# A search of crystals with the fluorite structure for a given density

Which of 9 crystals with the fluorite structure reaches a density of 9.96 g/cm³, within 0.20 g/cm³? Candidates are calculated one after another with PBE in the unnamed code.

Known mean atomic mass for all candidates is listed below.

| candidate | mean atomic mass (u) |
|---|---|
| PtSb2 | 146 |
| ZrSe2 | 83 |
| SnTe2 | 125 |
| TlCo2 | 107 |
| ZrO2 | 41 |
| TiHg2 | 150 |
| ZrS2 | 52 |
| GaSe2 | 76 |
| InAs2 | 88 |

For crystals with the fluorite structure, earlier results link a higher mean atomic mass to a higher density in most cases. This trend guides which candidate comes next.

First run: GaSe2, giving 5.50 g/cm³. The result is below target. Next is PtSb2, with a higher mean atomic mass of 146 u, giving 9.94 g/cm³. This is close enough to 9.96 g/cm³. The crystal sought has been found after two runs.